This section follows a search through 9 crystals that contain zinc for a minimum direct gap of 1.67 eV, with a tolerance of 0.07 eV, where each candidate was calculated in turn with PW91 in SIESTA 5.4.2. Before these calculations, all structures were relaxed with PBE.

The candidates are listed below together with their mean atomic mass, known in advance.

```
candidate   structure  mean atomic mass (u)
Zn2Cd2HgS5         Cm                  71.6
ZnBeO2           P3m1                  26.6
BaZnSeO            Pm                  74.4
Zn2CdO3          Imm2                  48.5
MgZnSn2O6          Cm                  42.3
Zn2P2O7          C2/m                  27.7
MgZn2O3          Imm2                  33.8
ZnWO4            P2/c                  52.2
Zn2As2O7         C2/m                  35.7
```

Earlier results for crystals that contain zinc show that those with a higher mean atomic mass mostly have a smaller minimum direct gap, and this guided the choice of candidates.

Starting with Zn2As2O7, the calculation yields 2.09 eV.

To bring the value down, the search moves to a higher mean atomic mass and takes MgZnSn2O6 (42.3 u), which gives 1.67 eV.

That matches 1.67 eV within the tolerance, so this crystal is the one being looked for.